Matching a target Young's modulus within crystals of three elements

Aim: find which of 16 crystals of three elements has a Young's modulus of 148.3 GPa, within 10.0 GPa. The Young's modulus is calculated with PBEsol in the unnamed code, one candidate at a time.

Table: volume per atom for each candidate, from earlier calculations.

| candidate | structure | volume per atom (Å³) |
|---|---|---|
| GaAlSb2 | P3m1 | 28.842 |
| HfMoSi | Ima2 | 16.026 |
| Cd5Se2S3 | I-4m2 | 26.017 |
| WSiO4 | Cmmm | 9.338 |
| Sr3V2O8 | R-3m | 13.799 |
| Al3NiAg2 | P4/mmm | 14.470 |
| ScVMo2 | P2/m | 15.660 |
| Pt2WMo | P4/mmm | 15.009 |
| La6InAg | P-6m2 | 29.728 |
| Si3Ge3Sn2 | P3m1 | 24.433 |
| InCuAg | half-Heusler | 18.605 |
| ScInO3 | R-3c | 12.206 |
| GaIn6P7 | R3m | 24.641 |
| Y2Si2Se7 | C2/m | 27.327 |
| Th2AsP | P4/mmm | 22.497 |
| La2Si2O7 | P2_1/m | 14.619 |

Earlier data on crystals of three elements: volume per atom and Young's modulus mostly move in opposite directions. So a larger volume per atom points to a lower Young's modulus. This guides the selection. GaAlSb2 is calculated first. The Young's modulus is 73.9 GPa. The result is too low. Next is a crystal with a smaller volume per atom: GaIn6P7, with 24.641 Å³. It gives 87.1 GPa. The last result is too low, so the search moves to a smaller volume per atom. Th2AsP (22.497 Å³) gives 127.8 GPa. Below the target. Next candidate: InCuAg, with a smaller volume per atom of 18.605 Å³. Result: 41.9 GPa. InCuAg moved the value away from the target, against the rule of thumb. The volume per atom alone does not decide the result. The search continues. Since the result lies below the target, I choose a candidate with a smaller volume per atom. It is Sr3V2O8 (13.799 Å³), and the result is 96.1 GPa. Too low. So the next candidate has a smaller volume per atom. This is ScInO3, at 12.206 Å³. Result: 151.2 GPa. This crystal meets the target. The search is complete.